**Which biaxial strain in the (001) plane sets the in-plane stress of Si7Ge3 (Imm2) to a given value**

Question: at what biaxial strain in the (001) plane does the in-plane stress of Si7Ge3 (Imm2) reach -2.44 GPa, within 0.20 GPa? I answered this with PET-MAD-S 1.6 calculations in UPET 0.3.1. The setting can only take the values -1.6, -0.8, +0.8 and +1.6 %.

First run, at +0.8 %: 1.10 GPa. The value so far is too high. Since more stretching needs more tensile stress, the next setting to try is -1.6 %, which gives -2.37 GPa. This meets the target within the tolerance. Total: two runs.